We calculate the density of 11 crystals that contain hydrogen one by one with PBEsol in VASP 6.6.1 until one reaches 0.86 g/cm³ within 0.20 g/cm³.

The table below lists the known mean atomic mass of every candidate.

```
candidate     structure  mean atomic mass (u)
Ba2PtH6            Cmce                  52.9
Na2PdH4          I4/mmm                  22.3
CsHF2            I4/mcm                  43.0
NaLiB2H8           Amm2                   5.0
Sr2AlGaSi2H2         Pm                  41.3
KLaH2             P-3m1                  45.0
MgHfH3             Cmcm                  41.2
Ba2AlGaSi2H2         Cm                  53.7
MnH4Cl2O2          C2/m                  18.0
MgFePbH6          F-43m                  32.6
Mg2OsH6           Fm-3m                  27.2
```

Among crystals that contain hydrogen, a higher mean atomic mass mostly goes with a higher density, according to earlier results. The search uses this to pick the next candidate. Our first calculation, for KLaH2, gives a density of 3.84 g/cm³. The value exceeds the target, so we move to MnH4Cl2O2, whose mean atomic mass of 18.0 u is lower. It gives 2.36 g/cm³. We continue with NaLiB2H8, whose mean atomic mass is lower at 5.0 u, because the last result is too high. This yields 0.96 g/cm³. This crystal is the one the search looks for, so it ends here.